Search over share of N replaced by P for a target volume per atom in KNaPbN2 (P-4m2)

At what share of N replaced by P does the volume per atom of KNaPbN2 (P-4m2) come to 22.2 Å³, within 0.4 Å³? To answer this, we ran calculations with PET-MAD-S 1.6 in UPET at a sequence of settings. The set of settings we were able to run comprises 0, 25, 50, 75 and 100 % and nothing else.

A first run at 100 % yielded 32.2 Å³. After the first run, made at an extreme of the range, came out too high, the direction of the search was fixed, and the following run at 50 % produced 26.2 Å³.

Following a straight line through the previous two results, we expected to meet the target at about 17 %. The closest available setting, 25 %, gave 23.1 Å³. The value moved toward the target but did not reach it, so we pushed on to 0 % and obtained 21.0 Å³. The search ended without a setting that meets the tolerance. The target of 22.2 Å³ lies between the results for the neighbouring settings 0 % and 25 %, but neither comes close enough, and the nearer of the two is 25 % with 23.1 Å³. A straight line between the two results reaches the target at about 14 %.